My question here is simple: what pressure brings the mean nearest-neighbour distance of LiMnO2 (Pmmn) to 1.945 Å, give or take 0.001 Å? To find out, I ran PBE calculations in VASP. The settings available to me were limited to 0, 2, 4 and 6 GPa.

I began with 0 GPa, which gives 1.950 Å. So far the value was too high. It is well established that pressure usually brings the atoms closer together, so the next setting to try was 4 GPa, and it gave 1.940 Å. A straight line through the last two runs reaches the target at about 2.0 GPa. The nearest setting available is 2 GPa, and it gives 1.945 Å. Since this is within the tolerance, there was no need for another run.